The exercise asked at which biaxial strain in the (11-20) plane the minimum direct gap of ZnO (wurtzite) reached 2.218 eV, within 0.010 eV. Calculations with HSE06@PBE in GPAW 26.7.0 were used to answer it. We took the crystal structures as previously relaxed with PBE. Only -3, -1.5, 0, +1.5 and +3 % were open to calculation, so the answer had to be chosen from among these values.

We began at 0 % and obtained 2.449 eV. Too high, but one run alone did not reveal which way to move. A run at -1.5 % followed and gave 2.463 eV. The last step went the wrong way, so the next run was made on the other side, at +3 %. It gave 2.224 eV. The value was within the tolerance of the target, which ended the search.

The following table summarises the runs in the order in which they were done.

| strain (%) | minimum direct gap (eV) |
|---|---|
| 0 | 2.449 |
| -1.5 | 2.463 |
| 3 | 2.224 |